## Which of the crystals that contain barium meets a target formation energy?

From a pool of 9 crystals that contain barium, one candidate at a time is calculated with r2SCAN+D3(BJ) in the unnamed code, with the goal of finding a formation energy of -0.794 eV/atom to within 0.080 eV/atom. Previously computed values of the volume per atom are collected for all candidates in the following table.

<table>
<tr><th>candidate</th><th>volume per atom (Å³)</th></tr>
<tr><td>Ba2TiSiO6 (Fm-3m)</td><td>11.6</td></tr>
<tr><td>BaZnSO (Cmcm)</td><td>19.2</td></tr>
<tr><td>BaSrHf2O6 (Pmc2_1)</td><td>14.1</td></tr>
<tr><td>BaSr3O8 (Immm)</td><td>14.5</td></tr>
<tr><td>BaSrTi2O6 (Cm)</td><td>12.3</td></tr>
<tr><td>Ba2HfSe4 (I4/mmm)</td><td>30.8</td></tr>
<tr><td>BaCaZr2O6 (Imm2)</td><td>13.9</td></tr>
<tr><td>BaAgBi (P6_3/mmc)</td><td>32.7</td></tr>
<tr><td>BaBiAsO6 (P312)</td><td>15.3</td></tr>
</table>

The choice of candidates is guided by the observation, from earlier results for crystals that contain barium, that a larger volume per atom tends to coincide with a higher formation energy.

BaBiAsO6 is calculated first and gives -1.716 eV/atom.

The result is below the target, so BaZnSO, with a larger volume per atom of 19.2 Å³, is calculated next and gives -2.115 eV/atom.

Contrary to expectation, BaZnSO takes the result further from the target. The volume per atom is thus not all that matters, and the search proceeds. Since the result lies below the target, the next candidate should have a larger volume per atom. The choice is Ba2HfSe4 (30.8 Å³), giving -2.047 eV/atom.

With the value too low, a larger volume per atom is sought, and BaAgBi (32.7 Å³) is selected. It returns -0.783 eV/atom.

The target is reproduced within the tolerance, and this crystal is accordingly selected.